Finding a target formation energy among crystals that contain lithium

The task is to find which of 10 crystals that contain lithium has a formation energy of -1.88 eV/atom, within 0.07 eV/atom. We calculate the formation energy for one candidate at a time with PBE in SIESTA. Earlier calculations give the volume per atom for each of the candidates, as listed below.

| candidate | structure | volume per atom (Å³) |
|---|---|---|
| LiNiPO4 | R-3 | 11.312 |
| Li2GaPd | F-43m | 14.366 |
| LiAl3 | Cu3Au type | 16.355 |
| LiLaGeP2 | Pmmm | 19.966 |
| LiFePO4 | R-3 | 11.765 |
| Li3Ag2 | P4/mmm | 16.362 |
| Li4HgRh2Pb | R3m | 16.177 |
| Li6LaSc | R-3m | 22.965 |
| Li6ScPb | R-3m | 19.776 |
| LiAu | NiAs type | 18.464 |

We can use a trend from earlier results here. For crystals that contain lithium, those with a larger volume per atom mostly also have a higher formation energy. Our first candidate, LiLaGeP2, gives a formation energy of -0.75 eV/atom. To bring the result down, we choose Li2GaPd, whose volume per atom of 14.366 Å³ is smaller. Its result is -0.54 eV/atom. The result for Li2GaPd breaks the rule of thumb, a reminder that the volume per atom is not the only factor. The search continues. We are above the target. The next crystal, LiNiPO4, has a smaller volume per atom (11.312 Å³) and gives -1.83 eV/atom. This is the one we were looking for, found after three runs.